### Tuning the in-plane stress of In2O3 (R-3c) by adjusting the biaxial strain in the (10-10) plane

At what biaxial strain in the (10-10) plane does the in-plane stress of In2O3 (R-3c) reach -2.3 GPa, to within 0.2 GPa? Calculations with PBE in VASP answer the question. Any answer has to come from a short list, since runs are available at -1, -0.5, +0.5 and +1 % and nowhere in between.

We begin at +0.5 %, which yields 1.1 GPa. So far the value is too high. Since more stretching needs more tensile stress, the next setting to try is -0.5 %, which gives -1.1 GPa.

A linear estimate from the last two runs points to roughly -1.05 %, so the next run is at -1 %, the nearest available, giving -2.2 GPa. The search is over: the run at -1 % gives -2.2 GPa, which meets the target of -2.3 GPa. It took three runs.